Which of 16 crystals that contain sulfur has a longitudinal speed of sound of 3.814 km/s, within 0.100 km/s? To answer this, I calculated the longitudinal speed of sound of one candidate after another with SevenNet-l3i5 in SevenNet.

Earlier calculations provide the volume per atom for each candidate, as listed in the following table.

| candidate | structure | volume per atom (Å³) |
|---|---|---|
| ZnAg2SiS4 | Pmn2_1 | 21.40 |
| Cd4TeSeS2 | Cm | 29.47 |
| LiTi2SbS6 | R3 | 20.06 |
| NbCu3Se3S | R3m | 22.74 |
| Na4SiGeS4O2 | Cm | 21.26 |
| Mn2SeSO8 | Amm2 | 13.31 |
| Mg6TeSO12 | R-3 | 10.73 |
| Mg3Al2S6 | R3 | 23.64 |
| MgCd3Se3S | R3m | 28.26 |
| AlTlSeS | R3m | 22.85 |
| Mg2GeSnS6 | R3 | 20.46 |
| FeTeS | Pmn2_1 | 16.97 |
| ZnCd5Se3S3 | P3m1 | 27.05 |
| LiSiBS4 | I-4 | 18.59 |
| AlGa3TeSeS2 | P1 | 26.92 |
| ZnCd2S3 | I-4m2 | 24.05 |

For crystals that contain sulfur, earlier calculations show that the longitudinal speed of sound mostly falls as the volume per atom rises: a larger volume per atom usually comes with a lower longitudinal speed of sound. This guided my choice.

Starting with ZnAg2SiS4, I obtain 4.394 km/s. Since the result exceeds the target, the next candidate has a larger volume per atom. I took ZnCd2S3 (24.05 Å³) and obtained 4.315 km/s. To bring the result down, I turned to ZnCd5Se3S3, which has a larger volume per atom of 27.05 Å³. Its result is 3.772 km/s. With this result, the crystal meets the target value 3.814 km/s, and no further candidates were needed.